The question here is which pressure gives MgTe (P6_3/mmc) a band gap of 1.698 eV, within 0.002 eV. It is answered by a series of G0W0@PBE calculations in ABINIT. The atomic positions and cell shapes were optimized in advance with another method, LDA. Calculations are available only at the settings 0, 2, 4, 6 and 8 GPa.

The search begins at 0 GPa, where the result is 1.619 eV. The result of the first run, made at an end of the range, is too low. Only settings on one side are left, and 2 GPa comes next, giving 1.664 eV. A straight line fitted to the previous two runs crosses the target at about 3.5 GPa. The next calculation uses the closest available setting, 4 GPa, and yields 1.693 eV. The value moved toward the target without reaching it. Continuing in the same direction, a run at 8 GPa gives 1.715 eV. The runs at 4 GPa and 8 GPa enclose the target, so 6 GPa, which lies between them, is tried next and gives 1.698 eV. The result falls within the tolerance, which ends the search after five runs.